For 10 lead-doped crystals, the substitution energy is computed one by one with PBE using VASP 6.6.1, until a value of 1.65 eV within 0.30 eV is found. Earlier calculations have given the distance to the site's neighbours for every candidate. These values are collected below.

```
candidate  crystal structure                      defect  mean distance to neighbours (Å)
Sc2AlInN4               C2/m  Pb-doped, cell of 32 atoms                           2.4133
GaIn2As2P               P3m1  Pb-doped, cell of 24 atoms                           2.7349
AlGaIn2O6                 R3  Pb-doped, cell of 40 atoms                           2.3049
LiNbO3                   R-3  Pb-doped, cell of 40 atoms                           2.4593
Ba2NaLiH6              Fm-3m  Pb-doped, cell of 40 atoms                           2.2687
Ag2BrCl                 Imma  Pb-doped, cell of 32 atoms                           2.9608
VBi2AsO8                 I-4  Pb-doped, cell of 24 atoms                           2.5026
Li2ZrO3                 C2/c  Pb-doped, cell of 36 atoms                           2.5708
NaAu2            cubic Laves  Pb-doped, cell of 24 atoms                           3.3568
Sb                      R-3m  Pb-doped, cell of 32 atoms                           3.0476
```

The choice is guided by earlier results for lead-doped crystals, in which the substitution energy is mostly lower where the distance to the site's neighbours is larger. The first candidate is Pb-doped Ag2BrCl, and its substitution energy comes out as -0.07 eV. The value falls short of the target. Next, Pb-doped GaIn2As2P is chosen for its smaller distance to the site's neighbours (2.7349 Å), and 1.12 eV is obtained. A straight line through the last two results puts the target at a distance to the site's neighbours of about 2.6343 Å. Of the remaining candidates, Pb-doped Li2ZrO3 comes nearest (2.5708 Å) and gives 5.80 eV. On the basis of the results obtained and the rule by which the search was guided, the wanted crystal is expected to have a distance to the site's neighbours between 2.5708 Å and 2.7349 Å. No untried candidate falls within this range, and the search is therefore closed without a match. The closest result, 1.12 eV, was obtained for Pb-doped GaIn2As2P.